### Minimum direct gap among crystals that contain magnesium

For 9 crystals that contain magnesium, the minimum direct gap is calculated successively with WC in GPAW until one is found with a value of 1.614 eV, within 0.050 eV. The calculations rest on crystal structures obtained beforehand by relaxation with PBEsol. The table below gives the mean atomic mass, known in advance, for every candidate.

```
candidate	mean atomic mass (u)
MgCd2Se3 (I-4m2)	81.01
MgCdHgSe3 (P3m1)	95.70
Mg3Cd3SeS5 (P3m1)	54.12
MgGe2SnN4 (Cm)	43.04
MgTa2O6 (P4_2/mnm)	53.58
MgCdHgS3 (P3m1)	72.25
Mg3CdHg4O8 (Pm)	69.73
Mg4TeSe3 (P3m1)	57.72
MgCdHgTe3 (P3m1)	120.02
```

Prior results for crystals that contain magnesium suggest that the minimum direct gap is mostly smaller where the mean atomic mass is higher, and the search makes use of this relation.

The first calculation concerns MgCdHgSe3 and yields a minimum direct gap of 0.236 eV.

This result is too low, so a crystal with a lower mean atomic mass is taken next: Mg4TeSe3, whose mean atomic mass is 57.72 u. It gives 1.589 eV.

The result matches the target of 1.614 eV, so this crystal is the one sought, found after two runs.